We searched for the biaxial strain in the (010) plane that brings the band gap of InS (C2/m) to 0.519 eV within 0.008 eV, using LDA in GPAW. These calculations use structures relaxed with PBE+D3(BJ). We can run at 0, +1, +2 and +3 % and at no other setting.

Starting at 0 %, we obtain 0.610 eV. Since the first run was already at an end of the range and came out too high, all remaining settings lie on one side. +1 % is next and gives 0.559 eV. From a straight line through the last two runs, the estimate is +1.8 %. The run at +2 %, nearest to it, gives 0.519 eV. This lies close enough to the target of 0.519 eV, and the search is complete after three runs.